How I found the strain along [0001] under uniaxial stress for a chosen density in HfN (NiAs type)

To find the strain along [0001] under uniaxial stress that brings the density of HfN (NiAs type) to 14.087 g/cm³ (within 0.020 g/cm³), I ran a series of PET-OMAD-S calculations in UPET 0.3.1. The only settings I can do runs at are -1.2, 0, +1.2 and +2.4 %.

I started at -1.2 % and got 14.196 g/cm³. The result so far is too high, and stretching a crystal usually lowers its density. That points to +1.2 %, and the run there gave 13.988 g/cm³. From a linear estimate on the last two runs, the target should be at about +0.1 %. I went with 0 %, the nearest option, and it gives 14.089 g/cm³. This is close enough to 14.087 g/cm³, so no further runs were needed.